To find where the volume per atom of Mg3Sb2 (P-3m1) comes to 24.8 Å³, within 0.1 Å³, we vary the pressure and calculate each setting with PBE+D4 in CP2K. Each candidate setting must come from this list: 0, 2, 3 and 4 GPa.

Starting at 0 GPa, we get 26.3 Å³. The value so far is too high. Since pressure lowers the volume per atom, the next run moves to 3 GPa, which gives 24.8 Å³. The value falls inside the tolerance around the target, which ends the search after two runs.